# Finding the share of S replaced by Se that gives NaCu4S4 (P-3m1) its target volume per atom

At which share of S replaced by Se does the volume per atom of NaCu4S4 (P-3m1) hit 17.32 Å³, within 0.10 Å³? We find out by running r2SCAN calculations in VASP 6.6.1. We can run the calculations at 0, 25, 50, 75 and 100 % and at no other settings.

First up is 75 %, giving 18.73 Å³.

That is too high, and one run does not show which way to move, so the second run goes at 25 %. It gives 17.33 Å³.

The search ends here, since this is within the tolerance. Total: two runs.